# Searching crystals of space group P-31m that contain oxygen for a set effective electron mass

Which of 9 crystals of space group P-31m that contain oxygen had an effective electron mass of 0.451 mₑ, within 0.004 mₑ? We calculated one candidate after another with PBEsol in GPAW.

Earlier calculations had given the band gap for every candidate, as listed below.

```
candidate   band gap (eV)
SrPbSb4O12           2.40
BaSb2O6              3.12
CdPbSb4O12           1.77
PbSb2O6              1.98
SrAs2O6              3.48
CaPbSb4O12           2.43
MgPbSb4O12           2.26
SrSb2O6              3.05
ZnPbSb4O12           1.82
```

Among crystals of space group P-31m that contain oxygen, earlier results had shown that the effective electron mass was mostly larger where the band gap was larger. We used this to pick candidates.

The search began with MgPbSb4O12, at 0.362 mₑ.

This was too low, so the next candidate had a larger band gap: SrAs2O6, at 3.48 eV. It gave 0.451 mₑ.

This was the crystal the search had been looking for, found after two runs.